Searching crystals of space group P-43m for a wanted transverse speed of sound

We're looking through 17 crystals of space group P-43m for a transverse speed of sound of 3.975 km/s, with a tolerance of 0.100 km/s. The transverse speed of sound of each candidate is calculated with PBEsol in VASP as we go. The table below lists the mean nearest-neighbour distance of each candidate, known from earlier calculations.

| candidate | mean nearest-neighbour distance (Å) |
|---|---|
| Al3GaSb4 | 2.66 |
| Si3Bi4 | 2.72 |
| TiSi3C4 | 1.91 |
| Ga4As3N | 2.20 |
| TaCu3Te4 | 2.59 |
| Ga4SbAs3 | 2.49 |
| Cu3SbTe4 | 2.69 |
| Si7C | 2.12 |
| Na7LiS4 | 2.75 |
| Li4Al4Si3Ge | 2.56 |
| Be4Te3O | 2.03 |
| Cd4Se3S | 2.58 |
| B4Sb3As | 2.17 |
| Ti4Ni4Si3Ge | 2.39 |
| LiBF4 | 1.50 |
| Al3GaP4 | 2.37 |
| SiSn7 | 2.71 |

Here is what guides the choice: among crystals of space group P-43m, a larger mean nearest-neighbour distance mostly goes with a lower transverse speed of sound, going by earlier results.

1. Starting with Cd4Se3S, we get a transverse speed of sound of 1.691 km/s.
2. The result lies below the target. The next candidate therefore has a smaller mean nearest-neighbour distance, namely TiSi3C4 at 1.91 Å, and gives 5.660 km/s.
3. From a straight line through the last two results, we'd want a mean nearest-neighbour distance around 2.19 Å. That points to Ga4As3N (2.20 Å), with a result of 2.810 km/s.
4. If the change between the last two results were linear, the target would sit at a mean nearest-neighbour distance of about 2.08 Å. Among those left, Si7C is closest at 2.12 Å. It gives 5.271 km/s.
5. Taking a straight line through the last two results, the target lands at a mean nearest-neighbour distance near 2.16 Å, so we try B4Sb3As, at 2.17 Å, and get 3.942 km/s.

This is the crystal that meets 3.975 km/s, and we stop.